Crystals of four elements: search for a crystal with the required minimum direct gap

The objective was a minimum direct gap of 4.3 eV, within 0.2 eV, from one of 10 crystals of four elements. Candidates were calculated one after another in VASP 6.6.1 with PBEsol. The mean nearest-neighbour distance of each candidate was already known from earlier calculations and is listed below.

```
candidate   structure  mean nearest-neighbour distance (Å)
CsRbMgSe2       P-4m2                                 3.01
BeCd2SeS2        P3m1                                 2.33
KLaTiO4        P4/nmm                                 2.11
Hf2SiGe3N8         Cm                                 1.94
Zn2CdTe2S          Cm                                 2.47
BaTaNO2        P4/mmm                                 2.22
HfSiGe2O8          P3                                 1.70
MgGe2SeS2      I4/mmm                                 2.68
Sc2TiSnO7          Cm                                 1.91
NaLiHgTe2       P-4m2                                 2.90
```

The candidates were ordered using a trend found in earlier results for crystals of four elements: those with a larger mean nearest-neighbour distance mostly had a smaller minimum direct gap.

A first calculation for BeCd2SeS2 returned 0.9 eV.

Too low. The next candidate, HfSiGe2O8, had a smaller mean nearest-neighbour distance (1.70 Å) and gave 4.3 eV.

The requirement was met, and no further crystals were examined.